Using PBEsol in PySCF, we determined the thickness of a film with (10-10) faces required for the band gap of CdTe (wurtzite) to equal 1.255 eV within 0.040 eV. The crystal structures used in these calculations had previously been relaxed with LDA. Runs are available at 3.9, 7.9, 11.8 and 15.7 Å and at no other settings.

At 11.8 Å, the initial run gave a value of 1.369 eV. With the value too high and only one run available, the direction was uncertain, so a second calculation was carried out at 15.7 Å. It gave 1.249 eV. The result is within the tolerance, and no further runs were needed. In total the search took two runs.